Reaching a chosen uniaxial stress in NiCu3 (I4/mmm) by adjusting the strain along [100] under uniaxial stress

Using VASP 6.6.1 at the PBEsol level, we search for the strain along [100] under uniaxial stress that brings the uniaxial stress of NiCu3 (I4/mmm) to −1.1 GPa within 0.2 GPa. The accessible settings are limited to -2, -1, +1 and +2 %.

Starting from +1 %, the result is 1.1 GPa. Physical reasoning sets the next step: more stretching needs more tensile stress. As the value is too high, the search continues at −1 % and obtains −1.0 GPa. The result agrees with the target of −1.1 GPa within the tolerance, and the search is complete.